The question is which biaxial strain in the (001) plane gives TiTaRu2 (P4/mmm) a density of 11.94 g/cm³, with a tolerance of 0.01 g/cm³. Runs with r2SCAN in VASP 6.6.1 settle it. The calculations cover only the settings -1, -0.5, 0, +0.5 and +1 %.

The search opens with a run at 0 %. It yields 11.86 g/cm³. So far the value is too low. Given that stretching a crystal usually lowers its density, the search turns to −0.5 %, where the calculation yields 11.90 g/cm³. The last two runs, joined by a straight line, point to roughly −1.00 %. We choose −1 %, the nearest available setting, and find 11.96 g/cm³. The search ends without a setting inside the tolerance. The results for −1 % and −0.5 %, which are adjacent, bracket the target 11.94 g/cm³. Of these, −1 % comes closest and gives 11.96 g/cm³. Interpolating linearly between them yields about −0.83 % for the target.

The following table lists every run described above, in the order in which it was made.

| strain (%) | density (g/cm³) |
|---|---|
| 0 | 11.86 |
| −0.5 | 11.90 |
| −1 | 11.96 |